**Lattice parameter c of In4SbAsP2 (Pmm2) as a function of share of In replaced by Al**

For In4SbAsP2 (Pmm2), we look for the share of In replaced by Al at which the lattice parameter c equals 5.992 Å within a tolerance of 0.020 Å. The answer is found by running PBEsol calculations in the unnamed plane-wave code at several settings. Because runs are possible only at 0, 25, 50, 75 and 100 %, any setting outside this list lies beyond what the data set can address.

A first calculation at 0 % returns 6.089 Å. The search began at one end of the settings, where the result turned out too high. Only one direction was left open after that, and the following run, at 50 %, gave 5.872 Å. A straight line through the last two runs reaches the target at about 22 %. The nearest available setting is 25 %, and the run there gives 5.993 Å. That result lies close enough to the target of 5.992 Å, and no further runs were needed.